Goal: find the strain along [010] under uniaxial stress at which ReW3 (Immm) has a density of 19.17 g/cm³, within 0.01 g/cm³. We use PET-OMat-S calculations in UPET. The data set covers -1.6, -0.8, 0, +0.8 and +1.6 % and no other settings.

Run 1 is at 0 %. The result is 19.26 g/cm³. So far the result is too high. We know that stretching a crystal usually lowers its density. This points to +1.6 %, which gives 19.13 g/cm³. The last two runs give a linear estimate of about +1.11 %. The next run is at +0.8 %, the nearest available setting. It gives 19.20 g/cm³. There is no setting within the tolerance. The target, 19.17 g/cm³, lies between the results for +0.8 % and +1.6 %. No other setting falls between these two. Of the two, +0.8 % is closer, with 19.20 g/cm³. A linear estimate for the target is about +1.14 %.